This search covers 10 crystals that contain tin, and the aim is a mean nearest-neighbour distance of 2.31 Å within 0.04 Å. Candidates are calculated one by one with PBE in VASP.

Known in advance, the mean atomic mass of the candidates is shown below.

```
candidate	structure	mean atomic mass (u)
WSnS4	I-4	72
Si7SnC8	R3m	26
TiSnAs2Se2	Imm2	79
ZnSn2O5	Cmcm	48
MnCoSn4	I422	98
Zn3AlPt3Sn	Amm2	116
Si3Ge9Sn4	Cm	76
Sn4TeSeS2	Pmmm	93
LiAgSnSb2	P-4m2	95
Mg2SiSnN4	P2_1	31
```

Earlier results for crystals that contain tin show that those with a higher mean atomic mass mostly have a larger mean nearest-neighbour distance, and this guides the choice. Starting with Si3Ge9Sn4, the calculation gives 2.51 Å. This is too high, so a crystal with a lower mean atomic mass is next: ZnSn2O5, with 48 u. It gives 2.04 Å. According to a straight line through the last two points, a mean atomic mass of about 64 u should meet the target. The closest remaining choice, WSnS4 at 72 u, gives 2.30 Å. Here the search stops, since this crystal meets the target within the tolerance.